**Search among crystals of space group Cm for a chosen estimated Vickers hardness**

The question here is which of 17 crystals of space group Cm has an estimated Vickers hardness of 6.30 GPa, within 0.09 GPa. The estimated Vickers hardness was calculated with GFN1-xTB in tblite 0.8.0, for one candidate at a time. Earlier calculations give the bulk modulus of every candidate. These values are collected in the table below.

| candidate | bulk modulus (GPa) |
|---|---|
| Al2Ga2InAsP4 | 69.49 |
| Si4GeC5 | 196.62 |
| Si9Ge5 | 79.37 |
| Si4Ge5Sn | 74.77 |
| Al3Ga2InAs5P | 64.06 |
| Al2AsP | 68.91 |
| Al3Ga2InP6 | 70.47 |
| GaInP2 | 72.13 |
| Al2Ga4SbAs2P3 | 64.32 |
| Al2GaAs2P | 65.30 |
| Ga2AsP | 62.78 |
| Al4Ga4As3P5 | 64.96 |
| AlGa3SbAs2P | 60.96 |
| Al4AsP3 | 69.56 |
| In2AsP | 59.78 |
| AlGa3In2As3P3 | 65.54 |
| Al5As2P3 | 69.10 |

Earlier results for crystals of space group Cm show that those with a higher bulk modulus mostly have a higher estimated Vickers hardness. We use this to guide the choice of candidates.

The first candidate is Al3Ga2InAs5P, whose estimated Vickers hardness comes out as 3.98 GPa.

Too low a value calls for a higher bulk modulus. The next candidate is Si9Ge5, at 79.37 GPa, and it gives 6.28 GPa.

The search is complete: this is the crystal being looked for.